**Selection of crystals of space group Amm2 by mean nearest-neighbour distance**

Among 11 crystals of space group Amm2, one is sought whose mean nearest-neighbour distance lies within 0.0300 Å of 2.1211 Å. Candidates are calculated one after the other, using LDA in VASP. For all candidates, the mean atomic mass is known in advance. It is listed here.

```
candidate  mean atomic mass (u)
Ga4AsP3                    55.8
CaSnO3                     41.4
AlIn3Sb4                  107.3
TiCoSi4                    36.5
NbGaPb2O6                  67.3
CsPbBr3                   116.0
Ba2TiSnO6                  53.7
Zn5Cu3O8                   40.3
Ta2WCN2                    97.6
Ir2Ru                     161.8
HfWB2                      96.0
```

The choice is guided by earlier results for crystals of space group Amm2. In these, a higher mean atomic mass mostly comes with a larger mean nearest-neighbour distance.

1. The first run is for CaSnO3. Its mean nearest-neighbour distance is 2.0572 Å.
2. This is too low. A crystal with a higher mean atomic mass is next: Ba2TiSnO6, with 53.7 u. It gives 2.1126 Å.

This crystal is the one sought. The search ends.